Target: a mean nearest-neighbour distance of 1.855 Å (tolerance 0.001 Å) for GaN (P6_3/mmc), adjusted through the pressure. Method: rVV10, VASP 6.6.1. Within this data set, the setting takes the values 0, 1.5, 3, 4.5 and 6 GPa only.

At 0 GPa, the first calculation yields 1.868 Å.

The result is too high. The side of the next step is fixed by the fact that pressure usually brings the atoms closer together, and the run at 1.5 GPa gave 1.863 Å.

The last two results, connected by a straight line, meet the target at about 3.9 GPa. At 4.5 GPa, the closest available setting, the result is 1.855 Å.

The deviation from the target of 1.855 Å is within the tolerance, and the search ends after three runs.

Table of all runs, in order of execution:

| pressure (GPa) | mean nearest-neighbour distance (Å) |
|---|---|
| 0 | 1.868 |
| 1.5 | 1.863 |
| 4.5 | 1.855 |